Using r2SCAN in the unnamed code, we determine the strain along [100] under uniaxial stress at which Cu2ZnSnS4 (I-42m) attains a volume per atom of 19.87 Å³, to within 0.01 Å³. We compute this quantity only at 0, +0.75, +1.5 and +2.25 %.

The search begins at 0 %, which yields 19.81 Å³. Because stretching a crystal usually gives it more volume and the present value is too low, we choose +1.5 % as the next setting. It gives 19.88 Å³. The result meets the tolerance, and no further runs are needed.